Let us find the biaxial strain in its plane at which BiSbSe3 (single layer) reaches a mean nearest-neighbour distance of 2.863 Å, to within 0.002 Å. We try settings one at a time, calculating each with GPAW at the PBEsol level. Only the settings -2, -1, 0, +1 and +2 % are open to us, so we work with these.

As a starting point we take -1 %, which gives 2.835 Å. With the result too low, we use a piece of physics: stretching a crystal usually moves its atoms apart. That puts the next setting at +1 %, and the calculation gives 2.853 Å. A straight line through the last two runs reaches the target at about +2.1 %. The nearest available setting is +2 %, and it gives 2.862 Å. This is within the tolerance. The answer is +2 %, with 2.862 Å, found after three runs.